# The density of In3Ru (P4_2/mnm) as a function of strain along [110] under uniaxial stress, with a search for a target value

The question is which strain along [110] under uniaxial stress brings the density of In3Ru (P4_2/mnm) to 7.992 g/cm³ within 0.005 g/cm³. I calculate this with SevenNet-l3i5 in SevenNet. I could only run the calculations at -3, -1.5, 0, +1.5 and +3 %.

Starting at 0 %, I get 7.979 g/cm³. The last result was too low. Since stretching a crystal usually lowers its density, the target lies toward −1.5 %, and that run gave 8.004 g/cm³. The closest result I obtained is 8.004 g/cm³, for −1.5 %. It is not within the tolerance of the target. The neighbouring settings −1.5 % and 0 % bracket 7.992 g/cm³, and a straight line between their results crosses it at about −0.8 %.